The aim here is a mean nearest-neighbour distance of 2.5320 Å for NiCuTeSe (R3m), accurate to 0.0060 Å, and the setting to vary is the pressure. All runs use PET-MAD-S 1.6 in UPET. The calculations are limited to a fixed set of settings, namely 0, 4, 8 and 12 GPa, and no values in between are available.

The first run, at 0 GPa, gives 2.5446 Å. The value so far is too high. Since pressure usually brings the atoms closer together, the next setting should lie on the side this indicates, and so we take 8 GPa, which gives 2.4876 Å.

Since the results at 0 GPa and 8 GPa bracket the target, the next run is at 4 GPa, in between. We obtain 2.5141 Å. Between the neighbouring settings 0 GPa and 4 GPa the result passes the target of 2.5320 Å, yet neither run falls within the tolerance. The best we have is 0 GPa, which gives 2.5446 Å. If we interpolate linearly, the target corresponds to about 1.7 GPa.